## Worked example: a target maximum zone-centre phonon frequency without LO shift among crystals of space group P-43m

Exercise: which of 14 crystals of space group P-43m has a maximum zone-centre phonon frequency without LO shift of 236 cm⁻¹, within 20 cm⁻¹? The maximum zone-centre phonon frequency without LO shift is calculated with GFN1-xTB in tblite, one candidate at a time.

Start from bulk modulus, known for each candidate from earlier calculations.

```
candidate  bulk modulus (GPa)
TaSi3Ge4                   78
Si7Sn                      85
Ge5C3                     121
NaAg3I4                    34
Ag3AuCl4                   43
Al3InP4                    69
Al4SbP3                    73
Si3SnC4                   191
Ge3C5                     215
Ge7Sn                      69
InB3N4                    249
Si3Ge4Sn                   75
Si5Sn3                     73
Ge7C                       84
```

For crystals of space group P-43m, earlier results show that those with a higher bulk modulus mostly have a higher maximum zone-centre phonon frequency without LO shift, so the choice follows bulk modulus. The search begins with Al3InP4, giving 360 cm⁻¹. This is too high, so a crystal with a lower bulk modulus comes next: NaAg3I4, with a bulk modulus of 34 GPa. It gives 199 cm⁻¹. Linear estimate from the last two results: a bulk modulus of about 42 GPa. The closest remaining candidate is Ag3AuCl4, at 43 GPa. It gives 231 cm⁻¹. This is the crystal sought, found after three runs.